**Search over share of Se replaced by S for a target mean nearest-neighbour distance in Ga2TeSe (single layer)**

Objective: a mean nearest-neighbour distance of 2.514 Å ± 0.002 Å for Ga2TeSe (single layer), reached by adjusting the share of Se replaced by S. Method: PBE, run in the unnamed plane-wave code. Only 0, 33.3, 66.7 and 100 % are available as settings for the runs.

The initial calculation is made at 66.7 % and returns 2.507 Å.

This is too low, and the direction is not yet known. A second run at 100 % gives 2.498 Å.

By a linear estimate the target lies at about 41 %. The nearest setting, 33.3 %, is run next and gives 2.515 Å.

This agrees with the target within tolerance, which ends the search.